We sought the biaxial strain in the (0001) plane at which the minimum direct gap of Ba3SrNb2O9 (P-3m1) reaches 3.13 eV, within 0.02 eV, using SCAN calculations in VASP 6.6.1. For the geometries, we relied on an earlier relaxation with PBE. Only the settings -1.5, 0, +1.5 and +3 % are accessible in the present set of runs.

At 0 %, the initial calculation yields 3.38 eV. The value exceeds the target, and with a single run the direction is unknown. At −1.5 %, a second calculation gives 3.45 eV.

Because the previous step led away from the target, we tried +1.5 % instead, which yields 3.26 eV. The linear estimate from the last two runs is about +3.6 %. Choosing the nearest setting, +3 %, gives 3.14 eV. This lies within the tolerance, and the search for 3.13 eV ended after four runs.

All calculations from this search appear in the following table, in the order in which they were run.

| strain (%) | minimum direct gap (eV) |
|---|---|
| 0 | 3.38 |
| −1.5 | 3.45 |
| 1.5 | 3.26 |
| 3 | 3.14 |